Goal: find, among 12 crystals of four elements, a crystal whose maximum zone-centre phonon frequency without LO shift is 249.2 cm⁻¹ give or take 20.0 cm⁻¹. Method: r2SCAN+rVV10, code: unnamed code, one crystal per run.

From earlier calculations we already know the bulk modulus of every candidate. Here they are:

| candidate | structure | bulk modulus (GPa) |
|---|---|---|
| In4TeSe2S | P3m1 | 27 |
| YAlInN3 | P3m1 | 199 |
| ScAlGa2O6 | P-6m2 | 203 |
| GaIn3Se3S | P3m1 | 29 |
| AlGaCu2O4 | P-3m1 | 186 |
| WMoSe2S2 | P-6m2 | 55 |
| Mo4Te3Se4S | P3m1 | 46 |
| Sr2HfGeO6 | Fm-3m | 193 |
| GaIn3Se3S | Pm | 29 |
| PbAs2Te2Se2 | R-3m | 37 |
| AlGaSbAs | R3m | 65 |
| HfZnGe2O5 | P3m1 | 55 |

Earlier results for crystals of four elements show that those with a higher bulk modulus mostly have a higher maximum zone-centre phonon frequency without LO shift. We use this to guide the choice among the candidates.

First up is Mo4Te3Se4S, with a result of 410.2 cm⁻¹. That is too high, so next we take a crystal with a lower bulk modulus: GaIn3Se3S (P3m1), whose bulk modulus is 29 GPa. It gives 283.5 cm⁻¹. Above target, so we go to In4TeSe2S, whose bulk modulus is lower at 27 GPa. Result: 253.7 cm⁻¹. That is within the tolerance, so this is the crystal we were looking for.